# Finding a crystal with a given Debye temperature among crystals of space group P4/mmm

This search covers 12 crystals of space group P4/mmm. The target Debye temperature is 906 K, with a tolerance of 30 K. One candidate at a time is calculated with PET-OMAD-S, using UPET 0.3.1. The following table gives one known value per candidate, the mean atomic mass.

| candidate | mean atomic mass (u) |
|---|---|
| ZrTaC2 | 74.0 |
| HfNbCN | 74.4 |
| AuPt | 196.0 |
| CsHgIBr2 | 124.0 |
| Sc2AlBN4 | 23.0 |
| AlPt5P | 147.6 |
| CsCdIBr2 | 106.4 |
| NaSc2CuTe4 | 85.9 |
| Ti2CN | 30.4 |
| ZnAlRh2 | 74.5 |
| K2NiCl4 | 39.8 |
| Ti2BeRu | 51.5 |

For crystals of space group P4/mmm, earlier results link mean atomic mass and Debye temperature. When the mean atomic mass is higher, the Debye temperature is mostly lower. This guides the search.

1. The search begins with K2NiCl4, which gives 194 K.
2. This result is too low. A crystal with a lower mean atomic mass is tried next. That is Sc2AlBN4, with a mean atomic mass of 23.0 u. It gives 950 K.
3. A straight line through the last two results puts the target at a mean atomic mass of about 24.0 u. Among the remaining candidates, Ti2CN comes nearest, at 30.4 u. It gives 897 K.

The value meets the target of 906 K. The search ends with this crystal.